### Search for the pressure that gives BaCaSeO (P4/mmm) a target lattice parameter a

At which pressure does BaCaSeO (P4/mmm) have a lattice parameter a of 3.9303 Å? A deviation of up to 0.0050 Å is accepted. The search uses PBE calculations run in VASP. Runs are possible only at the following settings: 0, 1.5, 3 and 4.5 GPa.

At 0 GPa, the first run gives 4.0004 Å. Status: the value is too high. Known relation: pressure usually shortens the lattice parameters. Next setting: 3 GPa. Result: 3.9445 Å. The target is still ahead in the same direction. The run at 4.5 GPa gives 3.9198 Å. The search ends without a match. The target, 3.9303 Å, falls between the results for 3 GPa and 4.5 GPa. These two settings are adjacent. Neither lies within the tolerance. The best result is 3.9198 Å, obtained with 4.5 GPa. Interpolating linearly gives about 3.9 GPa.